Pressure as a handle on the density of HfSi2N4 (Cc)

For HfSi2N4 (Cc), we want the pressure that gives a density of 6.648 g/cm³ within 0.010 g/cm³. Calculations with PBEsol in VASP settle this. We can run the calculations at 0, 2, 4 and 6 GPa, and at no other settings.

Our first run is at 0 GPa. It yields 6.513 g/cm³.
The current result is too low. We know that pressure raises the density, so we move to 4 GPa, and the value there is 6.644 g/cm³.
This meets the target of 6.648 g/cm³ within the tolerance, so no further runs are needed. In total the search took two runs.